### Adjusting biaxial strain in the (100) plane to reach a chosen volume per atom in LuYInNi2 (Amm2)

Here the biaxial strain in the (100) plane is varied until the calculated volume per atom of LuYInNi2 (Amm2) lies within 0.03 Å³ of 19.31 Å³. All runs use PBEsol in VASP 6.6.1. Runs are possible only at the following settings: 0, +1, +2 and +3 %.

At +3 %, the starting point, the result is 19.70 Å³. The latest result is too high. The next setting is taken from the side indicated by the fact that stretching a crystal usually gives it more volume, so the search proceeds to +2 %, where the value is 19.52 Å³.

The linear estimate from the last two runs is about +0.8 %. Taking the nearest available setting, +1 %, the calculation gives 19.33 Å³. This result lies within the tolerance around the target of 19.31 Å³, so the search stops here after three runs.